### Pressure as a means to set the band gap of HfSnO4 (R-3m)

Using FLEUR MaX-R8.1 with LDA, we search for the pressure that brings the band gap of HfSnO4 (R-3m) to 2.24 eV within 0.01 eV. Geometries come from an earlier relaxation with PBEsol. Calculations are available only at 0, 2.5, 5 and 7.5 GPa.

We begin at 2.5 GPa and obtain 2.35 eV. A second point is needed, as the value is too high and its trend unknown. At 5 GPa, it is 2.44 eV.

A straight line through the last two runs reaches the target at about −0.6 GPa. The nearest available setting, 0 GPa, gives 2.24 eV. This satisfies the tolerance, and the search is complete after three runs.

All runs described above are listed below in the order performed.

| pressure (GPa) | band gap (eV) |
|---|---|
| 2.5 | 2.35 |
| 5 | 2.44 |
| 0 | 2.24 |